I looked for the strain along [110] under uniaxial stress at which VPt3 (I4/mmm) has a mean nearest-neighbour distance of 2.675 Å, allowing 0.005 Å either way, and used PET-OMat-S in UPET for every run. The settings are limited to -3, -2, -1 and 0 %, so any run has to use one of them.

I began with a run at 0 % and got 2.745 Å. At this point the result was too high. It is known that stretching a crystal usually moves its atoms apart, and that told me which side to search on. The next setting was -2 %, with a result of 2.690 Å. Following a straight line through the last two runs leads to about -2.5 %. The nearest available setting, -3 %, gave 2.663 Å. No setting met the tolerance. The target of 2.675 Å lies between the results for -3 % and -2 %, which are neighbouring settings, but neither result is close enough. The closer of the two is -3 %, at 2.663 Å. A straight line between the two results reaches the target at about -2.6 %.